We require the biaxial strain in the (001) plane that brings the effective hole mass of Li2SiO3 (Cmc2_1) to 2.658 mₑ (tolerance 0.030 mₑ). Runs were made with Quantum ESPRESSO 7.5 at the PBEsol level. Runs are limited to -3.6, -2.4, -1.2 and 0 %, and no intermediate settings are available.

A first calculation at -1.2 % yields 2.498 mₑ. This is too low, and a single run does not show which way to go, so a second run was made at -2.4 %. It gives 2.663 mₑ. The target is met at -2.4 %, with 2.663 mₑ. The search took two runs.